Which of 9 crystals that contain platinum has a maximum lasting d-shell moment of 0.751 μB, to within 0.100 μB? To answer this, the maximum lasting d-shell moment is calculated for one candidate at a time, with PBEsol+DMFT in w2dynamics 1.1.5 on the bands of Quantum ESPRESSO 7.5. All structures had first been relaxed with PBEsol, and the calculations were then done on them. The DMFT results are for the paramagnetic state at 600 K. The table below lists the maximum instantaneous d-shell moment of each candidate, taken from earlier calculations.

| candidate | structure | max. instantaneous moment of a d shell (μB) |
|---|---|---|
| Al5Co4Pt | P4/mmm | 1.318 |
| PdPtSe4 | P2_1/c | 0.872 |
| Ti2MnAl2FePt2 | P-4m2 | 1.861 |
| PdPt3Se8 | R-3 | 0.879 |
| MnCo5Pt2 | I4/mmm | 3.540 |
| Ni2Pt12Ru | I4/m | 1.637 |
| CoCuPdPt | Pmmm | 1.970 |
| MnPt7 | Cmmm | 4.027 |
| CrPt5 | Cmmm | 3.480 |

For crystals that contain platinum, previous results indicate that the maximum lasting d-shell moment is mostly larger where the maximum instantaneous d-shell moment is larger. The search makes use of this when choosing the next crystal. First, PdPtSe4 is calculated, giving 0.062 μB. The result is below the target. We therefore move to a larger maximum instantaneous d-shell moment and take Al5Co4Pt (1.318 μB), which gives 0.150 μB. As the result lies below the target, the next choice is Ti2MnAl2FePt2, with a larger maximum instantaneous d-shell moment of 1.861 μB. It gives 1.009 μB. From the last two results, a straight line suggests a maximum instantaneous d-shell moment of about 1.698 μB. The remaining candidate closest to this is Ni2Pt12Ru (1.637 μB), giving 0.380 μB. This brings the search to a close after four runs. The target was 0.751 μB, and the results indicate that the wanted crystal should have a maximum instantaneous d-shell moment between 1.637 μB and 1.861 μB. Since no untried candidate lies between these values, nothing further is computed. The best approach came from Ti2MnAl2FePt2, at 1.009 μB.